# Rb2Pd3Se4 (Fddd): setting the band gap through the choice of biaxial strain in the (001) plane

The aim was a band gap of 0.86 eV for Rb2Pd3Se4 (Fddd), to within 0.01 eV, by adjusting the biaxial strain in the (001) plane. The calculations used PBEsol in VASP. No settings other than -1.5, -0.75, 0, +0.75 and +1.5 % can be used for the runs.

At -1.5 %, the calculation gives 0.78 eV.

Since the starting point was an extreme setting and the result was too low, the search can only move in one direction. The next candidate is 0 %, and it yields 0.86 eV. This agrees with 0.86 eV within the tolerance, so no further runs are needed.